Search for the biaxial strain in the (0001) plane that brings the mean nearest-neighbour distance of AlCuO2 (R-3m) to 1.8531 Å, within 0.0005 Å, using rigid-ion Morse calculations in LAMMPS. Calculations are limited to the settings -1.6, -0.8, 0, +0.8 and +1.6 %.

The first calculation, at 0 %, comes out at 1.8586 Å.

−1.6 % next, because the value is too high and stretching a crystal usually moves its atoms apart. Result: 1.8531 Å. 1.8531 Å at −1.6 % meets the target of 1.8531 Å. Done in two runs.